**Searching films that contain bromine for a crystal of given band gap**

The task is to find which of 10 films that contain bromine reaches a band gap of 3.78 eV ±0.20 eV. Candidates are run one by one with PBE in Quantum ESPRESSO. The mean nearest-neighbour distance of every candidate is already known from previous calculations:

| candidate | crystal structure | film | mean nearest-neighbour distance (Å) |
|---|---|---|---|
| SrBiBrO2(100) | Cmcm | 11.7 Å | 2.42 |
| Hg2PBr(11-20) | R3m | 4.3 Å | 2.48 |
| CsCdBr3(10-10) | P6_3/mmc | 6.8 Å | 2.98 |
| Mg2Zn2BrF7(100) | – | 13 Å, Br at the surface | 2.07 |
| Cs2BrCl(010) | C2/m | 10.2 Å | 3.45 |
| Sr2CuBr2O2(100) | I4/mmm | 8.0 Å | 2.42 |
| KScBr4(010) | Cmmm | 21.2 Å | 2.76 |
| NaBr(001) | rock salt | 12.1 Å | 2.98 |
| MnPBr(100) | Pca2_1 | 5.8 Å | 2.33 |
| ZrBrCl(100) | P4/nmm | 4.6 Å | 2.52 |

Going by past results for films that contain bromine, those with a larger mean nearest-neighbour distance mostly show a larger band gap, and the candidate is chosen accordingly.

1. I started with ZrBrCl(100). Its band gap comes out as 0.00 eV.
2. Fell short. Next, Cs2BrCl(010), whose mean nearest-neighbour distance is larger at 3.45 Å, gives 3.88 eV.

It matches 3.78 eV, which ends the search after two runs.